### Finding the biaxial strain in the (001) plane that gives GaIn2As3 (I-4m2) a target maximum zone-centre phonon frequency without LO shift

The aim is to find the biaxial strain in the (001) plane that brings the maximum zone-centre phonon frequency without LO shift of GaIn2As3 (I-4m2) to 239 cm⁻¹, within 1 cm⁻¹. Each run is a PET-OMat-S calculation in UPET. For reference, the available settings are -2.4, -1.6, -0.8 and 0 %, and no others.

Starting at -0.8 %, the calculation gives 232 cm⁻¹.
Since the result is too low and the direction is not yet known, the next run is at -2.4 %. It yields 239 cm⁻¹.
The value is now close enough to 239 cm⁻¹, and the search ends after two runs.